The task is to find, among 13 crystals of four elements, a crystal with a minimum direct gap of 2.34 eV, give or take 0.08 eV. Calculations with rev-vdW-DF2, carried out in CP2K, are made for one candidate after another. Before these calculations, the crystal structures had been relaxed with a different method, namely PBE.

The mean atomic mass is already known for every candidate, and the table below lists it.

```
candidate          mean atomic mass (u)
ScAl2InN4 (R-3m)                  33.72
ScAlInN3 (P-3m1)                  38.13
Ga3BSb4N8 (Pm)                    51.19
Sc2AlBN4 (Cm)                     22.97
MgGe2PbN4 (Cm)                    54.10
TiAg2WS6 (R3)                     63.98
Na3Bi2PS6 (P-3m1)                 59.19
AlInAsP (P3m1)                    61.92
ScInBN3 (P-3m1)                   35.43
ScTaN2F2 (P-4m2)                  48.65
Zr2Rh2BiSb (R3m)                 119.83
BaSrTi2O6 (Amm2)                  41.67
Li2TaNbO6 (R3)                    38.37
```

For crystals of four elements, earlier results suggest that the mean atomic mass and the minimum direct gap tend to move in opposite directions: a higher mean atomic mass mostly comes with a smaller minimum direct gap. This guides the choice of candidates. The search begins with Ga3BSb4N8, which yields 0.70 eV. Since the value lies below the target, we turn to a crystal with a lower mean atomic mass, namely Sc2AlBN4 with 22.97 u, and obtain 2.38 eV. With that, the search is over, since this crystal matches the target within the tolerance after two runs.